Volume per atom of TiCoSi (P-62m) as a function of strain along [0001] under uniaxial stress

At which strain along [0001] under uniaxial stress does the volume per atom of TiCoSi (P-62m) reach 12.575 Å³, within 0.006 Å³? Calculations with PBEsol in GPAW are used to find out. The available settings are limited to -1.5, -0.75, 0, +0.75 and +1.5 %.

At 0 %, the first result is 12.619 Å³. -1.5 % comes next, because the value is too high and stretching a crystal usually gives it more volume. This run gives 12.557 Å³. A straight line through the last two runs reaches the target at about -1.06 %. The nearest available setting is -0.75 %, which gives 12.587 Å³. The target of 12.575 Å³ lies between what -1.5 % and -0.75 % give, and those two are neighbours, so no setting remains to try. Neither result is within tolerance. The best available is -0.75 % with 12.587 Å³, and linear interpolation suggests about -1.05 %.